Goal: one of 11 crystals that contain nitrogen with a band gap of 0.90 eV, within 0.10 eV. Candidates are calculated singly with LDA in Quantum ESPRESSO. For the structures, I used the result of a relaxation with PBEsol done before these runs.

I start from the known mean atomic mass of the candidates, listed here.

```
candidate	mean atomic mass (u)
YSc2Ga2N5 (R-3m)	38.83
InN (zinc blende)	64.41
AlN (NiAs type)	20.49
In8Sb3As4N (P3m1)	99.85
Li12MoTeN8 (P-4m2)	19.04
Sr2IN (R-3m)	79.04
GePbN2O (Cm)	64.77
ZrTiMo2N4 (P3m1)	48.38
Ta2CrN3 (P-62m)	75.99
Rb2Se2SN2O3 (Pm)	43.69
Nb4N3 (I4/mmm)	59.09
```

In earlier results for crystals that contain nitrogen, the band gap mostly went down when the mean atomic mass went up. This guides the search. My first run is for AlN, and the result is 4.78 eV. The result is above the target. Next is Ta2CrN3, with a higher mean atomic mass of 75.99 u, which gives 0.00 eV. Drawing a straight line through the last two points, I expect the target near a mean atomic mass of 65.54 u. I take GePbN2O, at 64.77 u the nearest one left, and get 0.40 eV. The straight line through the last two results crosses the target at a mean atomic mass near 50.74 u. The nearest candidate still open is ZrTiMo2N4, with 48.38 u, and its result is 0.00 eV. The rule of thumb fails for ZrTiMo2N4: its result is further from the target. So the mean atomic mass does not settle it, and I keep searching. We need a lower mean atomic mass and take YSc2Ga2N5, with 38.83 u. It returns 0.87 eV. This is the crystal I was looking for, so the search ends here.